The band gap of crystals that contain fluorine: a search for a target value

Our question: which of 12 crystals that contain fluorine has a band gap of 7.9 eV, within 0.3 eV? We calculate the band gap for one candidate at a time, with PBE in GPAW 26.7.0. A note on structures. These were relaxed with r2SCAN before the calculations here. The table below lists the mean atomic mass of each candidate. These values are already known.

| candidate | structure | mean atomic mass (u) |
|---|---|---|
| Cs2NaYF6 | Fm-3m | 49.2 |
| K2TeOF4 | Cmcm | 37.2 |
| BaZnAsF | P4/nmm | 74.2 |
| AlF3 | ReO3 type | 21.0 |
| Y3CF5 | P-62m | 41.5 |
| YF3 | ReO3 type | 36.5 |
| BeF2 | P3_121 | 15.7 |
| CsRbZrF6 | P-3m1 | 47.1 |
| ScAlTl2F8 | I4/mmm | 52.7 |
| Cd2HF3 | Pn-3m | 47.1 |
| SnPbBr2F2 | P4mm | 87.3 |
| ScTlF4 | P4/mmm | 54.2 |

We can use a trend seen in crystals that contain fluorine. Those with a higher mean atomic mass mostly have a smaller band gap.

Candidate one is Cd2HF3, with a result of 2.8 eV.

With the result below the target, the search moved to BeF2, whose mean atomic mass is lower at 15.7 u, and obtained 8.5 eV.

A linear estimate from the last two results points to a mean atomic mass near 19.0 u. The closest remaining candidate is AlF3, with 21.0 u. Its result is 7.8 eV.

This crystal is the one we were looking for.